Which of these 17 films that contain oxygen has an electron affinity of 4.346 eV, within 0.100 eV? The electron affinity is calculated with PBEsol in Quantum ESPRESSO, one candidate at a time.

Here is the mean nearest-neighbour distance for each candidate, taken from earlier calculations.

```
candidate	crystal structure	film	mean nearest-neighbour distance (Å)
BaSrHf2O6(100)	I-42m	8.7 Å	2.12
TiO2(100)	Pbcn	6.8 Å	1.83
LiNbO3(0001)	R-3	9.4 Å	1.92
TaVO5(010)	P2_1/m	7.4 Å	1.77
MgZnO2(110)	P4/mmm	8.5 Å	2.11
Sr2HfTiO6(100)	I4/m	8.4 Å	2.04
KLaC2O6(100)	Pmn2_1	5.1 Å	1.51
SrHfO3(001)	Pnma	11.5 Å	2.10
SiGeO4(110)	C222_1	10.0 Å	1.66
ZrTiO4(110)	Pmc2_1	10.7 Å	1.88
ZrHfO4(100)	I-4m2	6.0 Å	1.98
Al3GaO6(11-20)	R-3	9.7 Å	1.82
GeO2(001)	P4_12_12	10.8 Å	1.73
LaClO(100)	P4/nmm	6.1 Å	2.53
HfO2(001)	I4_1/amd	5.2 Å	2.05
AlGa3O6(100)	–	12 Å, Al at the surface	1.86
LiGaO2(100)	Pna2_1	10.8 Å	1.83
```

The choice is guided by earlier results for films that contain oxygen, where the electron affinity is mostly smaller when the mean nearest-neighbour distance is larger.

We start with HfO2(001), which gives 2.081 eV. Too low. We move to a smaller mean nearest-neighbour distance and try SiGeO4(110) (1.66 Å), which gives 4.279 eV. So this is the crystal we were looking for.